Calculations with LDA in Elk are used to answer one question: at which pressure does HfRh3 (Cu3Au type) reach a Fermi velocity of 4.52 ×10⁵ m/s, within 0.02 ×10⁵ m/s? These results rest on structures relaxed with PBEsol, which is another method than the one used here. Runs can only be made at 0, 5, 10, 15 and 20 GPa.

At 0 GPa, the starting point, the value comes out as 4.39 ×10⁵ m/s. The opening run, at one extreme of the settings, fell short of the target. Because of this, only settings on one side are left. We try 10 GPa next and obtain 4.62 ×10⁵ m/s. A straight line through the last two runs reaches the target at about 5.7 GPa. The nearest available setting is 5 GPa, which gives 4.51 ×10⁵ m/s. The result lies within the tolerance, so no further runs are needed.